Target for ZrTi2Pb3O9 (Cmmm): lattice parameter c of 4.0648 Å, tolerance 0.0020 Å. The setting varied is pressure. Calculations use MACE-MPA-0 in MACE. Runs are possible only at 0, 1.5, 3 and 4.5 GPa.

The first calculation, at 0 GPa, returns 4.0742 Å. As pressure usually shortens the lattice parameters, a value that is too high calls for a step toward 1.5 GPa. That run gives 4.0637 Å. Close enough to the target of 4.0648 Å. Search finished.